Task: find the biaxial strain in the (001) plane at which the volume per atom of GaSb (zinc blende) reaches 29.88 Å³, within 0.07 Å³. Calculations with PBE in VASP. Runs are available only at -2, -1, 0, +1 and +2 %.

Start at 0 %. Result: 30.00 Å³. Value so far is too high. Since stretching a crystal usually gives it more volume, the next setting is -1 %, which gives 29.66 Å³. No setting meets the tolerance. -1 % and 0 % are neighbouring settings and the target of 29.88 Å³ lies between their results, but neither is close enough. Closest: 0 %, at 30.00 Å³. Linear interpolation between the two reaches the target at about -0.4 %.